Looking through crystals that contain oxygen for a suitable mean nearest-neighbour distance

Using UPET with PET-OMat-S, the mean nearest-neighbour distance is calculated for one candidate at a time, to find which of 11 crystals that contain oxygen has a value of 2.3536 Å, within 0.0200 Å. The mean atomic mass of each candidate is already known and is listed in the table below.

| candidate | structure | mean atomic mass (u) |
|---|---|---|
| Fe3PO7 | R3m | 28 |
| CO2 | P6_3/mmc | 15 |
| SrCaRu2O6 | I-42m | 43 |
| Ba2VInO6 | P4/mmm | 54 |
| CdHClO | P6_3mc | 41 |
| TiVO4 | Cmmm | 27 |
| MoO3 | ReO3 type | 36 |
| LiGaO2 | I4_1/amd | 27 |
| HfTiTaNbO8 | Cmm2 | 52 |
| Zn3SnO4 | P3m1 | 47 |
| CeO | rock salt | 78 |

The choice of candidates was guided by a trend seen in earlier results for crystals that contain oxygen: those with a higher mean atomic mass mostly have a larger mean nearest-neighbour distance.

Starting with CdHClO, the mean nearest-neighbour distance comes out as 1.7526 Å. The result lies below the target, so CeO is tried next, as its mean atomic mass is higher (78 u). It gives 2.4870 Å. Since the result is above the target, a crystal with a lower mean atomic mass is chosen next. This is Ba2VInO6, whose mean atomic mass is 54 u, and it gives 2.1627 Å. Since no untried candidate has a mean atomic mass between 54 u and 78 u, which is where the results and the search rule place the wanted crystal, the search ends without a result. CeO came closest, with 2.4870 Å.